We search 9 crystals that contain niobium for a formation energy of −1.41 eV/atom. The tolerance is 0.05 eV/atom. Candidates are calculated one at a time with r2SCAN in VASP.

The mean nearest-neighbour distance of every candidate is known from earlier calculations. Here they are.

| candidate | structure | mean nearest-neighbour distance (Å) |
|---|---|---|
| Ta2Nb2CrN5 | P-6m2 | 2.186 |
| NbCuSe3 | C2/m | 2.352 |
| Nb3C2 | P6_3/mmc | 2.175 |
| ZrHf2NbO8 | Cmmm | 2.058 |
| HfTiNb2Si8 | P2 | 2.560 |
| TaNb4As5 | C2/m | 2.622 |
| NbWC | P4/nmm | 2.099 |
| NbAgN2 | R-3m | 2.230 |
| Ti2NbN3 | I4/mmm | 2.110 |

The trend holds within crystals that contain niobium. Earlier results link a larger mean nearest-neighbour distance to a higher formation energy in most cases. So the mean nearest-neighbour distance guides the choice.

Starting with Nb3C2, we obtain −0.48 eV/atom.

We are above the target. We pick a crystal with a smaller mean nearest-neighbour distance. That is ZrHf2NbO8, with 2.058 Å, and it gives −3.53 eV/atom.

The linear estimate from the last two results is a mean nearest-neighbour distance of about 2.139 Å. Among the remaining candidates, Ti2NbN3 is nearest, with 2.110 Å. The result is −1.70 eV/atom.

The search ends here without a match. From the results so far and the rule that guided the search, the wanted crystal should have a mean nearest-neighbour distance between 2.110 Å and 2.175 Å. None of the untried candidates has a mean nearest-neighbour distance in that range. The closest result was that of Ti2NbN3, at −1.70 eV/atom.